## La4Mn3FeSi4 (Pmm2): biaxial strain in the (001) plane needed for a chosen strain normal to the plane

This search looks for the biaxial strain in the (001) plane that brings the strain normal to the plane of La4Mn3FeSi4 (Pmm2) to 4.968 %, within 0.500 %, using PBEsol in Quantum ESPRESSO. Calculations are available at -3, -1.5, +1.5 and +3 % and at no other settings.

Run one is at +1.5 % and gives -2.433 %. Current result too low, and a crystal that is stretched in a plane usually gets thinner across it, so the search moves to -1.5 %. Result: 2.252 %. The last two runs give a linear estimate of about -3.2 %. Nearest available: -3 %, with 4.729 %. Target reached within the tolerance after three runs, so no further runs are needed.